Searching crystals that contain lutetium for a target minimum direct gap

Among 12 crystals that contain lutetium, you look for a minimum direct gap of 4.544 eV, with a tolerance of 0.200 eV. The calculations run one by one in GPAW with HSE06@PBE. The structures come from an earlier relaxation with PBEsol, not with the method used here. The mean atomic mass is known for all candidates and appears in the following table.

| candidate | mean atomic mass (u) |
|---|---|
| CsLu2AsC (P4mm) | 114.0 |
| LuY5Ta2O14 (C2/m) | 54.8 |
| LuYBi2O6 (P3m1) | 77.8 |
| LaLuO3 (R-3c) | 72.4 |
| LuF3 (P-3c1) | 58.0 |
| Lu2MgS4 (I-42d) | 71.8 |
| LuAl2BiO6 (P4/mmm) | 53.4 |
| NaLu2AgO4 (I-4m2) | 68.1 |
| LuYO3 (P6_3/mmc) | 62.4 |
| LuTlTe2 (I4/mcm) | 158.6 |
| LuAgO2 (R-3m) | 78.7 |
| LiLu4AlS8 (F-43m) | 70.7 |

We pick candidates with a simple rule that holds for crystals that contain lutetium: a higher mean atomic mass usually comes with a smaller minimum direct gap. You start with LaLuO3, which gives 6.288 eV. To bring the value down, you take LuAgO2, with a higher mean atomic mass (78.7 u), and obtain 4.489 eV. The value is close enough to 4.544 eV, so this crystal is the answer.